The aim was to find which of 11 crystals that contain zirconium had a formation energy of −0.594 eV/atom, within 0.100 eV/atom. The formation energy was calculated with r2SCAN in VASP for one candidate at a time.

The following table records the volume per atom of the candidates, taken from calculations made earlier.

```
candidate      structure  volume per atom (Å³)
Zr3TiRe8            P3m1                  17.0
ZrGeO4            P2_1/c                  11.0
ZrTa5C6             C2/m                  11.4
ZrHfSN2               Cm                  14.1
ZrNbN2              R-3m                  11.4
ZrTi3Co4Sb4        P-43m                  17.2
ZrAl2        cubic Laves                  17.6
Zr3Hf              P-6m2                  23.2
Zr3Mo2Si3       P6_3/mcm                  17.0
Zr3SiO8             Pmmm                  10.3
KYZr2O6           P4/mmm                  13.8
```

Earlier work on crystals that contain zirconium had shown a general tendency for a larger volume per atom to accompany a higher formation energy, and the search followed this tendency. The first candidate was Zr3SiO8, whose formation energy came out as −3.149 eV/atom. The value lay below the target, so the search moved to a larger volume per atom. For ZrAl2, with 17.6 Å³, the calculation gave −0.612 eV/atom. This crystal matched the target of −0.594 eV/atom, and the search ended after two runs.